# Crystals that contain aluminium: picking a crystal by its effective hole mass

The task is to find, among 8 crystals that contain aluminium, one with an effective hole mass of 0.7 mₑ, to within 0.1 mₑ. Each candidate needs its own LDA calculation in Quantum ESPRESSO. The structures come from an earlier relaxation with PBE, not with the method used here. The table below lists the band gap of each candidate, taken from earlier calculations.

```
candidate,structure,band gap (eV)
ScAl2InN4,P3m1,1.6
AlBP2,Pm,0.5
Al3As2P,I-4m2,1.4
Al3BP2N2,Pm,0.5
AlGa2As2P,I-4m2,0.9
Al3In3SbAs3P2,P31m,0.4
GaAlN2,Pmn2_1,2.8
ScAlGa2O6,Cm,2.6
```

Earlier results for crystals that contain aluminium show that a larger band gap mostly goes with a larger effective hole mass. We use this to choose the next candidate.

First you compute Al3BP2N2 and get 0.4 mₑ.

Too low, so you choose AlGa2As2P, whose band gap is larger at 0.9 eV. The calculation gives 0.1 mₑ.

Contrary to the rule, AlGa2As2P moves away from the target. So the band gap is only part of the picture, and the search goes on. Since the value falls short of the target, ScAl2InN4 comes next, with a larger band gap of 1.6 eV. It gives 0.7 mₑ.

That matches the target of 0.7 mₑ, and the search ends after three runs.